Target: a mean nearest-neighbour distance of 2.8050 Å, within 0.0005 Å, for CdTe (zinc blende). Setting varied: shear strain between [110] and [001]. Method: bond-order in LAMMPS 22 Jul 2025. No setting other than 0, +0.75, +1.5 and +2.25 % can be run.

Run one, at 0 %: 2.8080 Å.

An extreme setting was tried first and returned a value above the target. The search continues on the one side left, with +0.75 %, which gives 2.8049 Å.

That result meets the target of 2.8050 Å within the tolerance. The search stops after two runs.

Exactly 2.8050 Å would follow at about +0.726 %, by interpolation between the runs.